Let's find which pressure brings the lattice parameter a of Mg2TiSiO6 (R3) to 4.9165 Å, within 0.0030 Å. The calculations use PBE in VASP. We can only run the calculation at a fixed set of settings, namely 0, 3, 6 and 9 GPa.

The first run, at 9 GPa, gives 4.8989 Å. The current value is too low. It is known that pressure usually shortens the lattice parameters. Following that, the next setting is 3 GPa, with a result of 4.9393 Å. Using a straight line through the two latest runs, we'd expect the target at about 6.4 GPa. We run the nearest setting, 6 GPa, and get 4.9184 Å. This is close enough to the target of 4.9165 Å, and we can stop.

For reference, here is every run in the order it was made.

| pressure (GPa) | a (Å) |
|---|---|
| 9 | 4.8989 |
| 3 | 4.9393 |
| 6 | 4.9184 |